At which thickness of a film with (001) faces does the band gap of Li4PH (I4_1/a) reach 1.516 eV, to within 0.010 eV? We answer this with PBEsol calculations in GPAW. Only the settings 6, 9, 12.1 and 15.1 Å are available for runs.

Our first run is at 9 Å. It yields 1.413 eV.

The result lies too low. A single run shows no direction, so we add one at 12.1 Å, giving 1.260 eV.

Wrong direction, so we switch to the other side and run at 6 Å, obtaining 1.513 eV.

This meets the target of 1.516 eV within the tolerance, so no further runs are needed. In total the search took three runs.